I ask at which pressure the band gap of Si5SnC6 (P3m1) reaches 1.550 eV, within 0.005 eV, and answer this with HSE06@PBE calculations in GPAW. The geometries come from an earlier relaxation with PBEsol, not from the method used for the properties. For this question I was limited to 0, 1.5, 3, 4.5 and 6 GPa.

I begin at 0 GPa, where I find 1.585 eV. My first result, obtained at one limit of the settings, exceeded the target. With only one direction left to explore, I ran 1.5 GPa next and obtained 1.562 eV. Moving on in the same direction to 3 GPa, since the last step fell short, I find 1.537 eV. Neither 1.5 GPa nor 3 GPa reaches 1.550 eV within the tolerance, although these neighbouring settings enclose it. I therefore report 1.5 GPa, whose result of 1.562 eV is the closest. From a linear interpolation between the two results, the target would be met at about 2.2 GPa.